Among 13 films that contain zirconium, which one reaches a surface energy of 2.764 J/m², within 0.060 J/m²? Candidates are calculated one by one with r2SCAN+rVV10 in the unnamed plane-wave code.

From earlier calculations, the mean nearest-neighbour distance of each candidate is already known:

```
candidate         crystal structure    film  mean nearest-neighbour distance (Å)
ZrFe6Ge4(0001)                 R-3m  13.1 Å                                 2.54
ZrTi5N6(100)                   C2/m  12.8 Å                                 2.09
ZrRuP(001)                     Pnma  14.6 Å                                 2.49
ZrGe2O6(11-20)                P-31m   9.8 Å                                 1.87
Zr2TaSiC4(11-20)               P3m1   8.5 Å                                 2.00
ZrTi3O8(010)                   Cmmm  10.0 Å                                 1.91
ZrO2(100)                    Pca2_1  13.3 Å                                 2.02
ZrSiO4(001)                  I4_1/a  10.5 Å                                 1.73
ZrHfTiN3(010)                  Imm2   9.0 Å                                 2.14
ZrTiO4(100)                    Pmma   9.7 Å                                 1.94
ZrAg(001)                    P4/nmm   6.5 Å                                 2.87
ZrNi2Si2(100)                I4/mmm  11.2 Å                                 2.34
ZrZnN2(11-20)                  P3m1   9.8 Å                                 1.97
```

To pick the next candidate, it helps that earlier results for films that contain zirconium show the surface energy mostly rising with the mean nearest-neighbour distance: a larger mean nearest-neighbour distance tends to mean a higher surface energy.

For ZrGe2O6(11-20), the first candidate, the calculation gives 1.630 J/m². Too low. Moving to a larger mean nearest-neighbour distance, the next candidate is ZrFe6Ge4(0001) at 2.54 Å, giving 1.784 J/m². With the last result too low, ZrAg(001) follows (mean nearest-neighbour distance 2.87 Å, which is larger), and it gives 2.804 J/m². Close enough: this is the crystal that was wanted.